# Thickness of a film with (110) faces as a means of setting the electron affinity of AgGaS2 (I-42d)

This entry records the search for the thickness of a film with (110) faces at which the electron affinity of AgGaS2 (I-42d) reaches 3.5 eV, within 0.1 eV. Each run is an HSE06@PBE calculation performed in GPAW. The crystal structures had been relaxed with PBEsol before these calculations were performed. Calculations are available only at the following settings: 4, 8, 12 and 16 Å.

The initial setting is 16 Å, and the corresponding result is 4.1 eV. At the extreme setting used first, the value was too high. This leaves only the settings on one side to be tried. The run at 12 Å gives 4.0 eV. Since the value approached the target without reaching it, the next setting, 8 Å, lies further in the same direction. The result is 3.9 eV. Although the last step brought the value closer to the target, it was insufficient, and a run at 4 Å, further along, follows. It yields 3.5 eV. This lies within the tolerance around the target of 3.5 eV, and the search ends after four runs.